Finding the biaxial strain in the (100) plane that gives MoP2 (Cmc2_1) a prescribed mean nearest-neighbour distance

For MoP2 (Cmc2_1), the mean nearest-neighbour distance depends on the biaxial strain in the (100) plane. The aim is to find the setting that gives 2.2620 Å within a tolerance of 0.0020 Å, and PET-MAD-S 1.6 calculations in UPET are used for this. The settings at which a calculation may be performed are restricted to -2, -1, 0, +1 and +2 %.

The search is begun at 0 %, where 2.2719 Å is found. The next setting is fixed by the observation that stretching a crystal usually moves its atoms apart. As the present value is too high, the run is made at -2 %. It gives 2.2450 Å. If the last two points are joined by a straight line, the target is met at roughly -0.7 %. At -1 %, the nearest setting that can be used, the result is 2.2611 Å. This is within the tolerance, and the search is ended.

For reference, every run is summarized below in the order of execution.

| strain (%) | mean nearest-neighbour distance (Å) |
|---|---|
| 0 | 2.2719 |
| -2 | 2.2450 |
| -1 | 2.2611 |